## Which of the sheets that contain sulfur reaches the wanted electron affinity

The aim here is to find which of 11 sheets that contain sulfur has an electron affinity of 5.639 eV within 0.030 eV, calculating the electron affinity with optB88-vdW in CP2K 2026.2 for one candidate at a time. The following table gathers the band gap of the candidates, taken from earlier calculations.

```
candidate	form	band gap (eV)
ZrHfSnS6	single layer	1.048
ZrSnS4	single layer	0.184
CdSnAs2S6	single layer	1.136
HfS2	4 layers	1.264
CdSnP2S6	single layer	2.046
GeSnS4	single layer	0.936
ZrHf2S6	2 layers	1.235
CdSnSb2S6	single layer	0.905
Sb2S3	3 layers	0.426
Zr2PtSnS8	single layer	0.907
ZrS2	parallel, S over S	1.098
```

Since earlier results for sheets that contain sulfur mostly pair a larger band gap with a smaller electron affinity, candidates were chosen with this in mind.

Starting with CdSnAs2S6, the calculation yields 5.020 eV. As the result falls short of the target, CdSnSb2S6, with a smaller band gap of 0.905 eV, is calculated next and gives 5.219 eV. A straight line through the last two results puts the target at a band gap of about 0.417 eV. Of the candidates left, Sb2S3 comes nearest, at 0.426 eV, and it gives 5.659 eV. The value is close enough to 5.639 eV to identify this crystal as the one sought, after three runs.